## Worked example: which share of P replaced by As yields the wanted formation energy for MgSiP2 (I-42d)

The formation energy of MgSiP2 (I-42d) depends on the share of P replaced by As. We look for the share of P replaced by As at which it equals -0.40 eV/atom, within 0.01 eV/atom. All runs use PET-OMat-S in UPET 0.3.1. The allowed settings are 0, 25, 50, 75 and 100 %, and no others.

At 0 %, the calculation gives -0.43 eV/atom.
A first result below the target at the outermost setting leaves only one direction open. The search therefore turns to 50 % and finds -0.36 eV/atom.
A linear estimate from the last two runs gives about 21 %. The nearest setting we can use is 25 %. There the value is -0.40 eV/atom.
That is close enough to -0.40 eV/atom. No further run is needed.